The task: find the biaxial strain in the (10-10) plane that gives AlGaCu2O4 (P-3m1) a density of 5.631 g/cm³, within 0.009 g/cm³. We calculate with PBE in VASP. We restrict the search to the settings we can compute, which are -2.4, -1.6, -0.8 and 0 %.

We start at 0 %. The result is 5.510 g/cm³.

Our current result is too low. Because stretching a crystal usually lowers its density, we choose −0.8 % next. That run gives 5.569 g/cm³.

A straight line through the last two runs reaches the target at about −1.64 %. The nearest available setting is −1.6 %. It gives 5.628 g/cm³.

We are within the tolerance now, and the search stops after three runs.